Searching crystals that contain cerium for a target mean nearest-neighbour distance

Here we go through 10 crystals that contain cerium, calculating the mean nearest-neighbour distance of one at a time with r2SCAN in VASP 6.6.1, until one reaches 2.09 Å within 0.02 Å.

The known mean atomic mass of each candidate is given in the following table.

| candidate | structure | mean atomic mass (u) |
|---|---|---|
| CeCu2BiSe2O2 | P4mm | 83.3 |
| CeCuSiH | P-3m1 | 58.2 |
| CeCdCuO4 | I4mm | 54.3 |
| Ce2CuO4 | I4/mmm | 58.3 |
| CeGaO3 | cubic perovskite | 51.6 |
| CeNiSn | P6_3/mmc | 105.8 |
| CeSO | half-Heusler | 62.7 |
| Sr2CeSnO6 | P4/mmm | 53.0 |
| CeHfO4 | P4/mmm | 63.8 |
| CeCO | C2/m | 56.0 |

The choice is guided by a trend seen in earlier results for crystals that contain cerium: a higher mean atomic mass mostly means a larger mean nearest-neighbour distance.

For CeCdCuO4, the first candidate, the mean nearest-neighbour distance is 2.12 Å. Too high, so we pick a lower mean atomic mass. For CeGaO3, with 51.6 u, we get 2.09 Å. This is the crystal we were after, which ends the search after two runs.